Selecting by formation energy among crystals that contain zirconium

I sought, among 13 crystals that contain zirconium, a crystal with a formation energy of -0.555 eV/atom within 0.100 eV/atom. The formation energy was computed with PBE in VASP 6.6.1, one candidate at a time. For each candidate I already have the mean nearest-neighbour distance from previous calculations, which the following table lists.

| candidate | structure | mean nearest-neighbour distance (Å) |
|---|---|---|
| ZrNb5C6 | C2/m | 2.24 |
| ZrAs | NiAs type | 2.76 |
| Zr2ZnInNi | Cmmm | 2.64 |
| Zr2N2O | I4/mmm | 2.05 |
| Zr6FeTe2 | P-62m | 2.81 |
| LaZrNO2 | Pmma | 2.16 |
| ZrMnOsMo | I-4m2 | 2.73 |
| Zr2NbO6 | I4/mmm | 2.20 |
| Zr2TiTaSi8 | Cm | 2.55 |
| Ba2SrZr3O9 | Pmm2 | 2.26 |
| Zr2CN | P3m1 | 2.31 |
| ZrVSnC | Pmm2 | 2.23 |
| ZrGeO4 | P4/nbm | 1.88 |

Earlier results for crystals that contain zirconium show that those with a larger mean nearest-neighbour distance mostly have a higher formation energy. I use this to guide the choice of the next candidate.

1. I began with ZrNb5C6, for which the formation energy comes out as -0.673 eV/atom.
2. The result is below the target. Moving to a larger mean nearest-neighbour distance, I took Ba2SrZr3O9, at 2.26 Å, which gives -3.288 eV/atom.
3. The result for Ba2SrZr3O9 moved away from the target, contrary to the rule of thumb, so the mean nearest-neighbour distance is evidently not all that matters. I continue the search nonetheless. Since the value falls short of the target, the next candidate should have a larger mean nearest-neighbour distance. I chose Zr6FeTe2 (2.81 Å) and obtained -0.542 eV/atom.

Zr6FeTe2 meets the target of -0.555 eV/atom with -0.542 eV/atom, after three runs.